**Finding the pressure at which RbIO4 (F-43m) reaches the wanted minimum direct gap**

Using AM05 in SIESTA, I looked for the pressure that brings the minimum direct gap of RbIO4 (F-43m) to 1.583 eV, to within 0.030 eV. I should say that runs are possible at 0, 1.5, 3 and 6 GPa and at nothing in between.

At 0 GPa, the first calculation gave 1.980 eV. Next comes 1.5 GPa, with a result of 1.742 eV. The reason for this choice is that the first run, at an end of the available settings, gave a value that was too high, which leaves only one side open. Going by a straight line through the last two points, the target should be reached near 2.5 GPa. The nearest available setting, 3 GPa, gave 1.597 eV. This result is close enough to 1.583 eV, so no further runs are needed. The search took three runs in total.